At which biaxial strain in the (0001) plane does the mean nearest-neighbour distance of TaW2N3 (R32) come to 2.2274 Å, within 0.0010 Å? We settle this by calculations with PBE in SIESTA 5.4.2. Calculations are available only at the following settings: 0, +1, +2 and +3 %.

At 0 %, the first run gives 2.2126 Å. With the result too low, we can rely on a simple physical fact: stretching a crystal usually moves its atoms apart. The setting that this suggests next is +1 %, and it gives 2.2201 Å. Drawing a straight line through the two most recent results, the target lies at roughly +2.0 %. At the nearest setting, +2 %, the result is 2.2274 Å. With that, the target is met within the tolerance, and the search ends.